The question was which of 12 films with (001) faces that contain silicon comes to a work function of 3.42 eV, within 0.05 eV. I calculated the work function one candidate at a time with r2SCAN in VASP 6.6.1.

The following table gives the mean nearest-neighbour distance of all the candidates, as found in earlier calculations.

```
candidate         crystal structure    film  mean nearest-neighbour distance (Å)
HfTa2Si6(001)                  C222  19.9 Å                               2.5827
TiTa2Si3Ge3(001)                 C2  13.3 Å                               2.5946
NiRuSiGe(001)                  P2_1   9.3 Å                               2.3697
PtSi(001)                      Pnma   5.9 Å                               2.3986
PtRuSiGe(001)                  P2_1   9.9 Å                               2.3721
W2MoSi6(001)                   C222  13.2 Å                               2.4987
CoNiSi2(001)                   P2_1   8.8 Å                               2.2899
CoSi(001)                     P2_13   8.8 Å                               2.2897
IrSi(001)                     P2_13   7.1 Å                               2.4182
TaW3Si8(001)                   C2/m   7.9 Å                               2.5299
SrSi2(001)                   P4_132   6.6 Å                               2.6246
LaSi(001)                      Pnma   9.0 Å                               2.7773
```

In earlier results for films with (001) faces that contain silicon, the ones with a larger mean nearest-neighbour distance mostly have a smaller work function, so I picked candidates with that in mind. The first candidate was CoNiSi2(001), with a work function of 4.76 eV. Since the result was above the target, I moved to SrSi2(001), with a larger mean nearest-neighbour distance of 2.6246 Å, and got 3.39 eV. That matches 3.42 eV, so this crystal is the one the search was after.